Finding a formation energy match among crystals of space group Pm

This search looks for a crystal among 16 crystals of space group Pm whose formation energy comes to -2.31 eV/atom, to within 0.09 eV/atom. Each is calculated in turn with LDA in SIESTA 5.4.2. Mean atomic mass, already available, per candidate:

```
candidate      mean atomic mass (u)
ReMo3Te2SeS5                     81
Mo4Te2Se3S3                      81
BiSbTe2Se                       133
ZrSi4Sn3S2O14                    35
NiPdIr2Ge4                      105
ZrTiNi2Si4                       46
Ni2PdIrGe4                       88
Mg2In2HgBi                      115
WMoTe4                          132
Pd4Si3Ge                         73
Si3GeSn2N8                       36
TaV2SbO10                        40
NbMo3Se5S3                       73
Ge2Sb4Te7Se                     115
Ni3PdSn4                         95
ZrHfNiP                          90
```

Among crystals of space group Pm, earlier results link a higher mean atomic mass to a higher formation energy in most cases. The search uses this to pick the next candidate. Run 1, NbMo3Se5S3: -0.90 eV/atom. The result is above target, so ZrSi4Sn3S2O14, with a lower mean atomic mass of 35 u, is next. It gives -2.31 eV/atom. That matches the target of -2.31 eV/atom, so this crystal is the answer. Search closed after two runs.